This search asks which pressure gives Ru (hcp) a change in volume per atom of −3.331 %, to within 0.200 %. Each step is an r2SCAN calculation in the unnamed plane-wave code. We can compute the crystal only at 4, 8, 12 and 16 GPa.

At 16 GPa, the calculation returns −4.182 %.

No setting lies past the first one, and that first run gives a value that is too low. The search therefore turns to the remaining side and tries 12 GPa, which produces −3.228 %.

The value falls inside the tolerance around the target, which ends the search after two runs.